This search concerns GeO2 (rutile). We want the share of Ge replaced by Si at which its lattice parameter c is 2.842 Å, within 0.010 Å. All runs use PBEsol in Quantum ESPRESSO. Only the settings 0, 25, 50, 75 and 100 % can be used for the runs.

Run 1 is at 75 %. We get 2.733 Å.

The result is below the target. To find the direction, we run at 25 %. This gives 2.835 Å. We are close enough to 2.842 Å now, so we stop. In total we made two runs.